Using PET-OMat-S in UPET 0.3.1, I searched for the biaxial strain in the (001) plane at which CdGeP2 (I-42d) has an in-plane stress of -0.93 GPa, within 0.09 GPa. Keep in mind that calculations could only be done for -1, -0.5, +0.5 and +1 %.

The first run, at +1 %, gives 0.91 GPa. The value so far is too high. Since more stretching needs more tensile stress, the next setting to try is -0.5 %, which gave -0.44 GPa. The last two results, joined by a straight line, hit the target at roughly -1.04 %. So next is -1 %, giving -0.92 GPa. Close enough: the result is within tolerance, and three runs were needed in total.